We sought the crystal among 12 crystals of space group P4/mmm whose shear modulus is 67 GPa, within 4 GPa. The shear modulus was calculated for one candidate at a time with PBEsol in Quantum ESPRESSO.

The following table reports, for each candidate, the volume per atom obtained in earlier calculations.

```
candidate  volume per atom (Å³)
LiLa                     27.882
NiMo                     12.706
AgMo3                    15.705
ScAlRh2                  14.543
ScInN2                   11.876
KCu4S3                   16.615
Cs2HF                    27.666
K2IBr                    38.891
NbGaCo2                  12.476
Rb2ClF                   29.787
Zr2TiTaN4                10.873
NbCo2Cu                  12.161
```

In earlier results for crystals of space group P4/mmm, crystals whose volume per atom is larger mostly have a lower shear modulus. We rely on this trend when selecting candidates.

The first candidate was ScAlRh2, with a shear modulus of 85 GPa. With the result above the target, we turned to KCu4S3, whose volume per atom of 16.615 Å³ is larger. It yielded 22 GPa. From the last two results, a linear estimate puts the target at a volume per atom of roughly 15.135 Å³. Among those left, AgMo3 is nearest with 15.705 Å³. It yielded 67 GPa. It is therefore the crystal that was looked for. The search required three runs.